At which share of Ag replaced by Cu does the mean nearest-neighbour distance of AgBr (zinc blende) reach 2.4580 Å, within 0.0100 Å? Calculations with vdW-DF-cx in SIESTA answer this. Runs could be performed at 0, 25, 50, 75 and 100 % and at no other settings.

The first run, at 0 %, gives 2.6951 Å. With the first run placed at the extreme end of the range and its result too high, the search could only move in one direction. 25 % was therefore tried next, giving 2.5461 Å. By a linear estimate from the last two runs, the target lies at about 40 %. At 50 %, the nearest setting available, the value is 2.5163 Å. A straight line through the last two runs reaches the target at about 99 %. The nearest available setting is 100 %, which gives 2.4538 Å. Since this is within the tolerance of the target value, the search was complete after four runs.